### A screen of crystals of two elements by density

In this part we want to find which of 14 crystals of two elements has a density of 9.772 g/cm³, within 0.300 g/cm³. The density is calculated for one candidate at a time with r2SCAN in VASP.

For every candidate the mean atomic mass is already known, and we list it here.

```
candidate    structure  mean atomic mass (u)
Hf3P4            I-43d                    94
RuB2          P6_3/mmc                    41
MgTe          P4_2/mnm                    76
LaSi2           P4_332                    65
Hf2P             P-62m                   129
Sc5Ga3        P6_3/mcm                    54
Nb3Si       Cu3Au type                    77
ZrSe2           P2_1/c                    83
PtSi          wurtzite                   112
Ti3Hg            Pm-3n                    86
IrRu3            P-3m1                   124
NbC            WC type                    52
Co3C              R-3c                    47
PdSe       zinc blende                    93
```

For crystals of two elements, a higher mean atomic mass usually goes along with a higher density, based on earlier results. This helped us choose the next candidate.

1. We started with Sc5Ga3, which gives 4.277 g/cm³.
2. This is lower than we want, so we went to PtSi, whose mean atomic mass of 112 u is higher. We get 9.608 g/cm³.

This matches 9.772 g/cm³ within the tolerance, so the search is over.